## Searching films with (11-20) faces that contain selenium for a chosen ionisation energy

The goal is a crystal with an ionisation energy of 5.95 eV, within 0.06 eV, from a pool of 17 films with (11-20) faces that contain selenium. Calculations with PBEsol, run in GPAW 26.7.0, check the candidates one by one.

Earlier calculations give the band gap of each candidate, as listed below.

| candidate | crystal structure | film | band gap (eV) |
|---|---|---|---|
| MgSnPbSe3(11-20) | P3m1 | 6.2 Å | 0.3 |
| SnPbTeSe(11-20) | R3m | 4.4 Å | 1.1 |
| AlInSe3(11-20) | R3c | 10.0 Å | 0.8 |
| Zn4Te2SeS(11-20) | P3m1 | 10.2 Å | 1.7 |
| Pb3Se2S(11-20) | P-3m1 | 8.5 Å | 1.1 |
| MgCdSe2(11-20) | R-3m | 7.9 Å | 0.6 |
| Pb2SeS(11-20) | P3m1 | 10.4 Å | 0.4 |
| GaAgTeSe(11-20) | P3m1 | 7.7 Å | 1.0 |
| MgZnSe2(11-20) | P3m1 | 10.2 Å | 2.3 |
| Ge2TeSe(11-20) | R3m | 4.1 Å | 0.5 |
| Cd2HgTe2Se(11-20) | P3m1 | 6.7 Å | 1.2 |
| CdPbSe2(11-20) | R-3m | 6.2 Å | 0.2 |
| Zn3Te2Se(11-20) | P3m1 | 6.3 Å | 1.6 |
| MnZnSe2(11-20) | P3m1 | 4.0 Å | 0.9 |
| GaAuTeSe(11-20) | R3m | 6.4 Å | 0.3 |
| MgGeSe3(11-20) | R3c | 13.2 Å | 0.6 |
| GeSn2Te2Se(11-20) | P3m1 | 6.4 Å | 0.3 |

Within films with (11-20) faces that contain selenium, earlier results link a larger band gap to a higher ionisation energy in most cases. That link steers the choice.

1. Calculated first, Cd2HgTe2Se(11-20) yields an ionisation energy of 5.24 eV.
2. The result lies below the target. We move to a crystal with a larger band gap, MgZnSe2(11-20) (2.3 eV), and get 5.97 eV.

That matches the target of 5.95 eV within the tolerance, so the search ends with this crystal.